**Adjusting share of N replaced by O to reach a chosen distance to the site's neighbours in Si3N4 (I-43d)**

Here the share of N replaced by O is varied until the calculated distance to the site's neighbours of Si3N4 (I-43d) lies within 0.002 Å of 1.834 Å. All runs use MACE-MPA-0+D3(BJ) in MACE. Calculations are limited to a fixed set of settings, namely 0, 3.12, 6.25 and 12.5 %.

The search begins at 6.25 %, where the calculation gives 1.828 Å.
As the result is too low and the direction of change is not yet known, the workflow tries 3.12 % next and obtains 1.827 Å.
Since the last change moved the value away from the target, the setting is taken to the other side, to 12.5 %. The result there is 1.833 Å.
With this, the target of 1.834 Å is met within the tolerance, and no further runs are needed.